# Density of Cu3PtSn4 (P2/m) and the biaxial strain in the (010) plane required for a given value

This entry determines, by calculations with PET-OMat-S in UPET, the biaxial strain in the (010) plane that brings the density of Cu3PtSn4 (P2/m) to 9.09 g/cm³ within 0.01 g/cm³. Results can be obtained at -2, -1, 0, +1 and +2 % and at no other setting.

The search begins at +2 %, which gives 8.89 g/cm³. Given that stretching a crystal usually lowers its density, a value that is too low points towards +1 %. The run at that setting gives 8.94 g/cm³. Linear estimation from the last two runs suggests -2.0 %. Taking the nearest available setting, -2 %, one obtains 9.18 g/cm³. A straight line through the last two runs reaches the target at about -0.9 %. The nearest available setting, -1 %, gives 9.09 g/cm³. This falls within the tolerance of the target, so the search ends.

The complete sequence of runs is tabulated below.

| strain (%) | density (g/cm³) |
|---|---|
| 2 | 8.89 |
| 1 | 8.94 |
| -2 | 9.18 |
| -1 | 9.09 |